## Worked exercise: setting the mean nearest-neighbour distance of WSi2 (I4/mmm) through the pressure

The exercise asked at which pressure the mean nearest-neighbour distance of WSi2 (I4/mmm) reached 2.594 Å, within 0.002 Å. Calculations with PBE in CP2K 2026.2 were used to answer it. Runs could be carried out only at 0, 5, 10 and 15 GPa, so the search was restricted to these settings.

At 0 GPa, the first calculation gave 2.608 Å. The result so far was too high. Since pressure usually brings the atoms closer together, the next run used 10 GPa, which gave 2.583 Å. A straight line through the last two runs reached the target at about 5.6 GPa. The nearest available setting was 5 GPa, which gave 2.595 Å. The result was close enough to 2.594 Å, within the tolerance, and the search stopped here.